**The minimum direct gap of crystals of space group P6_3/mmc and the search for a match**

This search runs through 13 crystals of space group P6_3/mmc, one calculation at a time, until one has a minimum direct gap of 3.5 eV, within 0.1 eV. All calculations use r2SCAN in VASP 6.6.1. Before these calculations, each structure was relaxed with another method, PBE.

The mean atomic mass needs no new calculation, since it is known for every candidate. Here it is.

| candidate | mean atomic mass (u) |
|---|---|
| NaLiO | 15.3 |
| C | 12.0 |
| ScTlS2 | 78.4 |
| GaCuO2 | 41.3 |
| InCuO2 | 52.6 |
| YScO3 | 36.4 |
| BaHfS3 | 82.4 |
| CuScO2 | 35.1 |
| RbLiTe2 | 86.9 |
| BaZrS3 | 64.9 |
| AlCuO2 | 30.6 |
| Na2MgSn | 47.2 |
| NaLiTe2 | 71.3 |

Previous results for crystals of space group P6_3/mmc point to a pattern. Those with a higher mean atomic mass tend to have a smaller minimum direct gap, and this pattern steers the search. The first candidate is ScTlS2, whose minimum direct gap comes out at 2.0 eV. The result is below the target. Turning to a crystal with a lower mean atomic mass, we pick InCuO2 (52.6 u) and get 1.0 eV. Against expectation, the result for InCuO2 is further from the target than before. The mean atomic mass is only part of the story, and the search proceeds. To bring the value up toward the target, we take NaLiO, with a lower mean atomic mass of 15.3 u. Its result is 3.5 eV. With this, the target of 3.5 eV is met within the tolerance, and the search among the crystals is over.